# Pressure and the lattice parameter c of MgSiO3 (R-3)

For MgSiO3 (R-3), we look for the pressure at which the lattice parameter c equals 13.48 Å within a tolerance of 0.02 Å. The answer is found by running PBEsol calculations in VASP 6.6.1 at several settings. Runs can be carried out at 0, 3, 6, 9 and 12 GPa and at no other settings.

The initial run is made at 12 GPa and gives 13.27 Å.

The result up to here was too low. Given that pressure usually shortens the lattice parameters, the appropriate next setting was 9 GPa, and it gave 13.34 Å.

A straight line through the last two runs reaches the target at about 3.0 GPa. The nearest available setting is 3 GPa, and the run there gives 13.49 Å.

That result lies close enough to the target of 13.48 Å, and no further runs were needed.